Which of 12 crystals that contain magnesium has a transverse speed of sound within 0.080 km/s of 1.715 km/s? Candidates are calculated one by one with MACE-MPA-0 in MACE 0.3.16. For each candidate, the volume per atom from earlier calculations is given below.

```
candidate,structure,volume per atom (Å³)
MgCdSe2,P-3m1,22.496
MgGeSbAs,Ama2,28.980
CaMgH4,P2_1/m,10.822
Mg4Ta2S9,P-3c1,20.352
Mg2ZnCdW4O16,C2,12.002
Mg2MoSiO7,Cm,12.443
MgSnSeC,Amm2,20.874
Mg2Zn2GeSn3O12,R3,11.399
La3Mg,Cu3Au type,34.010
Mg4TeSe3,P-43m,28.728
Na2MgSi2O6,R-3,12.451
Mg3CdTe3Se,Pmm2,33.112
```

The candidates are crystals that contain magnesium. For such crystals that contain magnesium, earlier results link a larger volume per atom with a lower transverse speed of sound in most cases. The choice relies on this link.

Starting with MgCdSe2, the result is 1.881 km/s.

To bring the value down, Mg4TeSe3 is calculated next, with a larger volume per atom of 28.728 Å³. It yields 2.282 km/s.

Contrary to the expected trend, Mg4TeSe3 moved the value away from the target. The volume per atom is therefore not the only factor, and the search goes on. Since the value is above the target, a crystal with a larger volume per atom is chosen next. This is La3Mg (34.010 Å³), which gives 1.681 km/s.

The result matches the target of 1.715 km/s within the tolerance, so this crystal is the one sought.